Screening crystals of space group P4mm by volume per atom

To find a volume per atom of 10.597 Å³, within 0.200 Å³, among 9 crystals of space group P4mm, we evaluate the candidates one at a time with PBEsol in the unnamed code.

The table below lists the mean atomic mass of each candidate, which is already known.

```
candidate      mean atomic mass (u)
TiTaNbRu3                     104.2
TiTaAlRh                       89.7
AlGaCu2Rh2Ru2                  79.0
AlGaCo2Cu2Ru2                  68.0
Ca2In3As3                      81.2
ZrFeBC                         42.5
HfTiPb2O6                      73.7
AlCoCuRu                       62.6
ScFeBC                         30.9
```

Among crystals of space group P4mm, a higher mean atomic mass mostly goes with a larger volume per atom, as earlier results show. The search uses this to pick candidates.

A calculation for AlGaCu2Rh2Ru2, the first candidate, yields 12.893 Å³.

To bring the result down, the next candidate is AlGaCo2Cu2Ru2, whose mean atomic mass of 68.0 u is lower. It gives 12.088 Å³.

From the last two results, a linear estimate places the target at a mean atomic mass of about 47.6 u. We choose ZrFeBC, whose mean atomic mass of 42.5 u is nearest, and obtain 10.560 Å³.

This matches the target of 10.597 Å³, and the search stops after three runs.